## Finding the biaxial strain in the (111) plane that gives Cu2AgSn (Heusler) the right mean nearest-neighbour distance

Calculations with PBE in GPAW 26.7.0 are used to track down the biaxial strain in the (111) plane at which the mean nearest-neighbour distance of Cu2AgSn (Heusler) comes to 2.732 Å, allowing a margin of 0.004 Å. Runs are available at 0, +1.5, +3 and +4.5 % and at no other settings.

At 0 %, the opening run comes out at 2.764 Å. The search began at the edge of the range, where the result turned out too high. That narrowed the options to settings on one side only, and the following run, with +1.5 %, gives 2.732 Å. This result is close enough to the target of 2.732 Å, and the search stops.